Our task is to find, among 8 tin-doped crystals that contain germanium, a crystal whose substitution energy is 0.249 eV, within 0.050 eV. We use LDA in CP2K 2026.2 and calculate one candidate after another.

From earlier calculations we already know the distance to the site's neighbours of each candidate. Here they are:

\begin{tabular}{lrrr}
\hline
candidate & crystal structure & defect & mean distance to neighbours (Å) \\
\hline
Si7Ge & Pm & Sn-doped, cell of 32 atoms & 2.5071 \\
GeSb2Te4 & R-3m & Sn-doped, cell of 28 atoms & 3.0180 \\
GeSb2Te2S2 & R3m & Sn-doped, cell of 28 atoms & 2.9312 \\
SiGe2 & I-4m2 & Sn-doped, cell of 30 atoms & 2.5440 \\
GeO2 & P4\_2/mnm & Sn-doped, cell of 48 atoms & 1.9910 \\
Ge & diamond & Sn-doped, cell of 32 atoms & 2.5546 \\
Si3Ge2C & P3m1 & Sn-doped, cell of 24 atoms & 2.4410 \\
SiGe2Pb & R3m & Sn-doped, cell of 28 atoms & 2.5584 \\
\hline
\end{tabular}

We can use a trend seen in earlier results for tin-doped crystals that contain germanium. Those with a larger distance to the site's neighbours mostly have a lower substitution energy, which tells us where to look.

1. We start with Sn-doped Si7Ge. Its substitution energy comes out as 0.469 eV.
2. Since the result is too high, the next candidate should have a larger distance to the site's neighbours. We take Sn-doped SiGe2Pb (2.5584 Å) and get -0.431 eV.
3. Since the result is too low, the next candidate should have a smaller distance to the site's neighbours. We take Sn-doped SiGe2 (2.5440 Å) and get 0.308 eV.
4. That is too high, so next we try a crystal with a larger distance to the site's neighbours: Sn-doped Ge, whose distance to the site's neighbours is 2.5546 Å. It gives 0.251 eV.

This crystal matches the target of 0.249 eV, so we are done after four runs.